The question here: at what biaxial strain in the (001) plane does the volume per atom of SiGe3Sn2N8 (Cm) reach 10.83 Å³, within 0.01 Å³? We answer it with PET-OMAD-S calculations in UPET. In this set of calculations, runs are possible at 0, +0.5, +1 and +1.5 % and nowhere in between.

Our first calculation is at 0 %, and it gives 10.75 Å³.

The current value is too low. From physics, stretching a crystal usually gives it more volume, so the search moves on to +0.5 %. The result is 10.83 Å³. This is within the tolerance, and no further runs are needed.